Share of Sr replaced by Ca needed to reach a target mean nearest-neighbour distance for Sr (fcc)

Goal: find the share of Sr replaced by Ca at which Sr (fcc) has a mean nearest-neighbour distance of 3.94 Å within 0.02 Å, using PBE calculations in VASP. Runs are possible only at 0, 12.5, 62.5, 75 and 100 %.

The search begins at 62.5 %, with a result of 4.04 Å. One point cannot show which way lowers the value, so a second run is made at 75 %: 4.00 Å. Drawing a straight line through the last two points puts the target near 94 %, so 100 % comes next and gives 3.91 Å. Closest to the target of 3.94 Å is 100 %, at 3.91 Å, but it still lies outside the tolerance, as does the other neighbouring setting. The two settings, 75 % and 100 %, bracket the target. A straight line between their results meets it at about 92 %.